The goal: among 11 crystals of space group Pnnm, find a linear thermal expansion coefficient at 300 K of 6.21 ×10⁻⁶/K. Within 0.30 ×10⁻⁶/K is fine. The linear thermal expansion coefficient at 300 K comes from PBEsol, run in Quantum ESPRESSO 7.5, candidate by candidate. Each candidate has a known Debye temperature from earlier calculations. They are listed below.

```json
[
  {"candidate": "OsAs2", "elastic Debye temperature (K)": 434},
  {"candidate": "FeP2", "elastic Debye temperature (K)": 796},
  {"candidate": "CaCl2", "elastic Debye temperature (K)": 258},
  {"candidate": "RuAs2", "elastic Debye temperature (K)": 478},
  {"candidate": "RuP2", "elastic Debye temperature (K)": 656},
  {"candidate": "FeTe2", "elastic Debye temperature (K)": 373},
  {"candidate": "CuS2", "elastic Debye temperature (K)": 383},
  {"candidate": "RuSe2", "elastic Debye temperature (K)": 421},
  {"candidate": "RuTe2", "elastic Debye temperature (K)": 339},
  {"candidate": "OsS2", "elastic Debye temperature (K)": 496},
  {"candidate": "OsP2", "elastic Debye temperature (K)": 558}
]
```

For crystals of space group Pnnm, a higher Debye temperature mostly goes with a smaller linear thermal expansion coefficient at 300 K. That is what earlier results show. So it guides our choice.

Start with RuP2. It comes out at 4.76 ×10⁻⁶/K. That's below the target. We go for a lower Debye temperature: OsP2, with 558 K. Result: 4.36 ×10⁻⁶/K. That's the wrong way for OsP2, even though the rule of thumb said otherwise. So the Debye temperature isn't everything. The search goes on. With the result below the target, the search moved to OsS2, whose Debye temperature is lower at 496 K, and obtained 5.77 ×10⁻⁶/K. The straight line through the last two results hits the target near 477 K in Debye temperature. Of the crystals left, RuAs2 is nearest, with 478 K. It comes out at 6.27 ×10⁻⁶/K. This crystal fits. The search ends here.